Calculations (LDA, CP2K) are used to find at which pressure the lattice parameter a of TiNi2Sn (Heusler) equals 5.913 Å, to within 0.004 Å. Only the settings 0, 2, 4, 6 and 8 GPa are available for calculation.

A first run at 0 GPa gives 5.969 Å. Result so far: too high. It is known that pressure usually shortens the lattice parameters. Accordingly, 2 GPa was run next and gave 5.949 Å. The last two runs, joined by a straight line, put the target near 5.6 GPa. At 6 GPa, the nearest available setting, 5.911 Å is obtained. The value is within the tolerance, and the search was stopped here, after three runs.